I ask which of 11 crystals of the CdI2 type has a Fermi velocity of 6.987 ×10⁵ m/s, within 0.200 ×10⁵ m/s, and calculate the Fermi velocity for one candidate at a time with LDA in Quantum ESPRESSO. The structures used here had been relaxed beforehand with rev-vdW-DF2, not with the method of the calculations themselves. For every candidate I already have the mean atomic mass, as the following table shows.

```
candidate  mean atomic mass (u)
FeCl2                      42.2
TiSe2                      68.6
TiTe2                     101.0
PdTe2                     120.5
TaSe2                     113.0
PtTe2                     150.1
WS2                        82.7
CoI2                      104.2
FeI2                      103.2
CoTe2                     104.7
VS2                        38.4
```

Earlier results for crystals of the CdI2 type show that those with a higher mean atomic mass mostly have a higher Fermi velocity, and I use this to guide the choice.

For WS2, the first candidate, the result is 4.439 ×10⁵ m/s. Too low. I therefore pick PdTe2, whose mean atomic mass is higher at 120.5 u, and obtain 6.871 ×10⁵ m/s. The result 6.871 ×10⁵ m/s for PdTe2 lies close enough to 6.987 ×10⁵ m/s, and I stop here, having made two runs.